**A wanted density among crystals of space group C2/m that contain nitrogen**

Here, 13 crystals of space group C2/m that contain nitrogen are candidates. One of them should have a density of 8.246 g/cm³, within 0.200 g/cm³. The candidates are calculated one by one with PBEsol, using VASP 6.6.1.

Known values of mean atomic mass are given for all candidates in the following table.

| candidate | mean atomic mass (u) |
|---|---|
| Hf2Ti3NbN6 | 56.5 |
| Sc5In2N7 | 39.5 |
| Ta2Nb2V3N7 | 57.0 |
| HfTi2V3N6 | 42.6 |
| YSc2GaN4 | 38.1 |
| ZrNb3N4 | 53.2 |
| TiMoN2O2 | 34.0 |
| WMo2N3 | 69.6 |
| ZrMo5N6 | 54.6 |
| YScInN3 | 48.5 |
| Zr4Cr3N7 | 44.2 |
| HfMo4N5 | 63.2 |
| Sc3Al3In2N8 | 34.8 |

The choice is guided by earlier results for crystals of space group C2/m that contain nitrogen. In these, a higher mean atomic mass mostly went with a higher density.

First, HfMo4N5 is calculated. The result is 10.164 g/cm³. This is too high. So a crystal with a lower mean atomic mass is taken next: ZrMo5N6, with 54.6 u. It gives 8.934 g/cm³. The last two results are joined by a straight line. It meets the target near a mean atomic mass of 49.8 u. So YScInN3 is taken, at 48.5 u, and gives 6.320 g/cm³. From a straight line through the last two results, about 53.0 u is expected for the mean atomic mass. ZrNb3N4 is nearest among those left, with 53.2 u. It gives 8.159 g/cm³. This is the crystal that was looked for, and the search ends.